### Target volume per atom of NbPtS4 (C2/m): search over pressure

At which pressure does the volume per atom of NbPtS4 (C2/m) reach 18.30 Å³, within 0.04 Å³? This is determined by calculations with PBE+D3(BJ) in VASP. No settings other than 0, 0.5, 1 and 1.5 GPa were considered in the calculations.

The search is started at 0 GPa, where 18.82 Å³ is obtained. The next run used 1 GPa, which gave 18.38 Å³. This setting was chosen on the side indicated by physics, since pressure lowers the volume per atom and the preceding value was too high. The last step did not go far enough, although in the right direction. The next run is made at 1.5 GPa, yielding 18.19 Å³. No setting met the tolerance. The target 18.30 Å³ lies between the results for the neighbouring settings 1 GPa and 1.5 GPa, but neither result falls within the tolerance. The closest result, 18.38 Å³, was obtained with 1 GPa. A linear interpolation between the two results reaches the target at about 1.21 GPa.

The runs are summarized in the following table in the order in which they were made.

| pressure (GPa) | volume per atom (Å³) |
|---|---|
| 0 | 18.82 |
| 1 | 18.38 |
| 1.5 | 18.19 |